### A target mean nearest-neighbour distance for WMoN2 (P6_3/mmc) and the strain along [0001] under uniaxial stress that yields it

We vary the strain along [0001] under uniaxial stress for WMoN2 (P6_3/mmc). The goal is a mean nearest-neighbour distance of 2.1643 Å, within 0.0008 Å. The calculations use PBEsol in VASP 6.6.1. The calculations can be done only at -1.5, -0.75, 0, +0.75 and +1.5 %.

The first setting tried is +1.5 %. It yields 2.1681 Å. Our value is too high. It is known that stretching a crystal usually moves its atoms apart. This points to +0.75 % as the next setting. With +0.75 %, the value is 2.1639 Å. The result agrees with 2.1643 Å within the tolerance. The search ends after two runs.